# Lattice parameter c of YIr2Si2 (I4/mmm) as a function of pressure

The question is which pressure brings the lattice parameter c of YIr2Si2 (I4/mmm) to 9.73 Å, with a tolerance of 0.01 Å. It is answered with LDA calculations in the unnamed code. Results can be obtained for 0, 3, 6 and 9 GPa, and for no setting in between or beyond.

At 0 GPa, the first calculation gives 9.84 Å. So far the result is too high. It is known that pressure usually shortens the lattice parameters. This points to 6 GPa as the next setting, and it gives 9.73 Å. With this result the target of 9.73 Å is met within the tolerance, after two runs in total.